# A search over the pressure for a desired lattice parameter c in MgO (P6_3/mmc)

At which pressure does the lattice parameter c of MgO (P6_3/mmc) come to 4.127 Å, within a tolerance of 0.006 Å? Calculations with PBEsol, carried out in the unnamed code, are used to answer this. Runs were possible at 0, 4, 8, 12 and 16 GPa only, and the discussion below is confined to these settings.

A first run is made at 0 GPa, yielding 4.194 Å. At 8 GPa, the calculation gives 4.125 Å. This setting was selected because the preceding value was too high and because pressure usually shortens the lattice parameters. This lies within the tolerance, and the search therefore ends after two runs. Between the runs, interpolation gives about 7.77 GPa as the setting at which the value would be exactly 4.127 Å.